On finding a specified electron affinity among films that contain chlorine

Calculations with SCAN in VASP are used to find, among 10 films that contain chlorine, one with an electron affinity of 2.34 eV within 0.10 eV. Each calculation treats a single candidate. Structural relaxation preceded the calculations and was carried out with PBEsol. The band gap of each candidate is known from earlier calculations and is listed in the following table.

| candidate | crystal structure | film | band gap (eV) |
|---|---|---|---|
| Mg3H2I2Cl2(100) | – | 7 Å, I at the surface | 2.9 |
| Mg3H2Cl4(100) | – | 7 Å, Cl at the surface | 5.0 |
| LiInAsCl(11-20) | R3m | 6.3 Å | 1.3 |
| KTlCl2(10-10) | P-3m1 | 15.0 Å | 4.1 |
| NaCl(001) | rock salt | 5.6 Å | 5.9 |
| Na2HCl(11-20) | – | 7 Å, Cl at the surface | 3.9 |
| Mg2AsCl(11-20) | R3m | 10.9 Å | 1.2 |
| Na4H2ICl(11-20) | – | 7 Å, I at the surface | 3.9 |
| Rb2PdCl6(111) | Fm-3m | 17.1 Å | 1.6 |
| RbGeCl3(100) | P2_1/m | 5.5 Å | 4.3 |

For films that contain chlorine, previous calculations indicate that the electron affinity is mostly smaller where the band gap is larger. The candidates are selected on this basis.

The first calculation, for NaCl(001), yields an electron affinity of 1.25 eV. Since the value is too low, the search moves to a smaller band gap and takes RbGeCl3(100) (4.3 eV), which yields 2.33 eV. The result for RbGeCl3(100), 2.33 eV, meets the target of 2.34 eV. The search ends after two runs.